We seek, among 8 crystals that contain lanthanum, one whose transverse speed of sound is 2.667 km/s within 0.050 km/s, calculating the transverse speed of sound of one candidate at a time with PET-MAD-S 1.6 in UPET.

The table gives the known mean atomic mass of each candidate.

| candidate | mean atomic mass (u) |
|---|---|
| Li2LaYCu4P4 (P-3m1) | 51.65 |
| LaB6 (Pm-3m) | 29.11 |
| La3Pt3As4 (I-43d) | 130.17 |
| LaPt2 (cubic Laves) | 176.36 |
| LaOs4Bi12 (Im-3) | 200.45 |
| Li2La2Si2Ge (Cmc2_1) | 60.07 |
| La3PbC (Pm-3m) | 127.19 |
| LiLaCu2P2 (P-3m1) | 55.81 |

Earlier results for crystals that contain lanthanum show that those with a higher mean atomic mass mostly have a lower transverse speed of sound. This guides the choice among the candidates. Run 1, LaOs4Bi12: 1.852 km/s. Below the target, so the choice moves to a lower mean atomic mass. La3Pt3As4 (130.17 u) gives 1.985 km/s. The result falls short of the target. Next: Li2La2Si2Ge, whose mean atomic mass is lower (60.07 u). Result: 2.926 km/s. The result exceeds the target. Next: La3PbC, whose mean atomic mass is higher (127.19 u). Result: 2.301 km/s. The search stops here with no crystal found for the target of 2.667 km/s. By the rule of the search and the results so far, the mean atomic mass must lie between 60.07 u and 127.19 u, but every untried candidate lies outside this range. The closest result was that of Li2La2Si2Ge, 2.926 km/s. Total: four runs.